This memo sets out a search for the number of layers giving TaTeSe (R3m) a density of states near the Fermi level of 0.881 states/eV per atom within 0.005 states/eV per atom, using PBEsol calculations in SIESTA. Before these calculations, all structures had been relaxed using PBE+D3(BJ). The settings that can be calculated are 1, 2, 3 and 4 layers. Values in between cannot be run.

We began at 1 layer, which gives 0.947 states/eV per atom. Because the first setting was at the edge of the range and its value was too high, the remaining settings all lie in one direction. 2 layers follows and returns 0.883 states/eV per atom. The search is complete after two runs: 2 layers, with a value of 0.883 states/eV per atom.